We have 12 sheets that contain bismuth, and we want to find one with an ionisation energy of 5.173 eV, within 0.050 eV. The ionisation energy is calculated with LDA in CP2K, one candidate at a time.

Here are the candidates together with their band gaps, taken from earlier calculations.

```
candidate	form	band gap (eV)
Bi2Se2S	2 layers	0.460
Bi3SbSe6	single layer	0.670
Bi5SbTe9	2 layers	0.479
BiSbTeSe2	parallel, Se over Te	0.523
Bi2Sb2Te5S	2 layers	0.398
Bi3SbTe4Se2	single layer	0.750
Bi2Te2Se	2 layers	0.489
BiI3	2 layers	2.291
Bi2Sb2Se3S3	single layer	0.523
Bi3SbTe3Se3	single layer	0.462
BiClO	2 layers	2.405
Bi2PICl2	single layer	1.066
```

Earlier calculations on sheets that contain bismuth show a trend that guides our choice: crystals of this kind with a larger band gap mostly have a higher ionisation energy.

Our first choice is BiClO, and the calculation gives 7.738 eV. Since the value exceeds the target, the next candidate should have a smaller band gap. The calculation for Bi2Se2S, whose band gap is 0.460 eV, gives 5.694 eV. To bring the value down, a crystal with a smaller band gap is needed. Bi2Sb2Te5S, with a band gap of 0.398 eV, gives 5.138 eV. This falls within the tolerance, so the search is complete after three runs, and this crystal is our answer.